# FeP (Pnma): setting the mean nearest-neighbour distance by adjusting the shear strain between [100] and [001]

You wanted to know what shear strain between [100] and [001] brings the mean nearest-neighbour distance of FeP (Pnma) to 2.2200 Å, give or take 0.0006 Å. I ran PET-OMat-S calculations in UPET 0.3.1 to find out. We can run at 0, +1.5, +3 and +4.5 %, but not at anything in between or beyond those.

I started at 0 %, which gave 2.2325 Å. The first run used a setting at one end of the range, and its result was too high. That leaves only the settings on one side, so I tried +1.5 % next, which gave 2.2312 Å. That step went the right way but not far enough, so I went further, to +3 %, which gave 2.2265 Å. Going by a straight line through the two most recent runs, the target should lie near +5.1 %. I used the nearest available setting, +4.5 %, which gave 2.2197 Å. That falls within the tolerance, so no further runs were needed.